Search across crystals of space group P3m1 for a given effective hole mass

The aim is to find, among 12 crystals of space group P3m1, one with an effective hole mass of 0.14 mₑ within 0.02 mₑ. Candidates are calculated one by one using PBEsol in Quantum ESPRESSO. Each candidate's minimum direct gap has already been calculated. The values are summarised in the table below.

| candidate | minimum direct gap (eV) |
|---|---|
| Mg3Zn2CdTe6 | 1.1 |
| Sc3Al2GaN6 | 2.6 |
| Mg6TeS5 | 1.1 |
| Zn2HgS3 | 0.6 |
| Mg4TiSiO8 | 4.6 |
| Mg4TeSe3 | 1.6 |
| ZnBeTe2 | 1.8 |
| Al3AsP2 | 2.3 |
| MgZn2Cd3S6 | 1.3 |
| Zn3HgTe4 | 0.4 |
| Mg3Cd3SeS5 | 1.6 |
| Mg2HgTe3 | 0.5 |

Earlier results for crystals of space group P3m1 show that those with a larger minimum direct gap mostly have a larger effective hole mass, and this guides the choice of the next candidate.

The search starts with Mg4TiSiO8. Its effective hole mass comes out at 2.90 mₑ. As the value exceeds the target, a crystal with a smaller minimum direct gap is chosen next. This is Mg2HgTe3, at 0.5 eV, and the result is 0.15 mₑ. The value is close enough to 0.14 mₑ, so this is the crystal required.